## Finding the right pressure for the c-axis lattice thermal conductivity at 300 K of LiPN2 (I-42d)

You wanted to know what pressure brings the c-axis lattice thermal conductivity at 300 K of LiPN2 (I-42d) to 85 W/(m K), give or take 2 W/(m K). I ran PET-OMat-S calculations in UPET to find out. We can run at 0, 5, 10, 15 and 20 GPa, but not at anything in between or beyond those.

The first run, at 0 GPa, gave 35 W/(m K). The first run used a setting at one end of the range, and its result was too low. That leaves only the settings on one side, so I tried 10 GPa next, which gave 62 W/(m K). Fitting a straight line to the last two runs points to about 18.5 GPa. The run at 20 GPa, as close to that as the settings allow, gave 85 W/(m K). That falls within the tolerance, so no further runs were needed.